Calculations with AM05 in SIESTA are used to find the biaxial strain in the (001) plane at which the minimum direct gap of Cu2GeS3 (Cc) comes to 0.16 eV, within 0.01 eV. Before these calculations, the structures were relaxed with PBEsol. The choice is limited to -1, 0, +1 and +2 %, since these are the only settings at which runs can be made.

The result of the first run, at 0 %, is 0.31 eV.
With the result too high and only one point so far, a second run at +2 % is needed. It yields 0.16 eV.
The result lies within the tolerance, and the search stops here.